## Tuning the strain normal to the plane of Mn2ZnO4 (Imma) by biaxial strain in the (001) plane

Calculations with PBE in GPAW are used to find the biaxial strain in the (001) plane that brings the strain normal to the plane of Mn2ZnO4 (Imma) to −1.186 %, within 0.100 %. Calculations can be done at -1, -0.5, +0.5 and +1 % and at no other setting.

The search begins at −0.5 %, with a result of 0.574 %.

It is known that a crystal that is stretched in a plane usually gets thinner across it. With the current value too high, the search continues at +0.5 %, which yields −0.624 %.

By a linear estimate from the last two runs, the target lies at about +0.97 %. The next run is at +1 %, the nearest available setting, and gives −1.226 %.

The result lies close enough to −1.186 %, so the search stops after three runs.